For Ta2Co (I4/mcm), the biaxial strain in the (001) plane is sought at which the strain normal to the plane equals 0.79 % to within 0.20 %. The calculations employ PBE and were run in VASP 6.6.1. It should be noted that results can be obtained only at -2, -1, +1 and +2 %.

The initial run was made at +1 % and produced -0.78 %. It is established that a crystal that is stretched in a plane usually gets thinner across it. Given that the value so far is too low, the next setting to examine is -1 %, and its result is 0.78 %. This value agrees with the target of 0.79 % within the tolerance, and the search ends here.